Target: a minimum optical phonon frequency of 73.8 cm⁻¹ for LiNbO2 (P6_3/mmc), within 1.0 cm⁻¹. Variable: biaxial strain in the (10-10) plane. Method: HISS in the unnamed code. Only the settings -2, -1, 0, +1 and +2 % are accessible to the calculations.

Run 1 is made at 0 %. Result: 70.5 cm⁻¹.

Too low. A second run at −1 % is needed to see which way the value moves. It gives 74.4 cm⁻¹.

The value is within the tolerance. The search ends.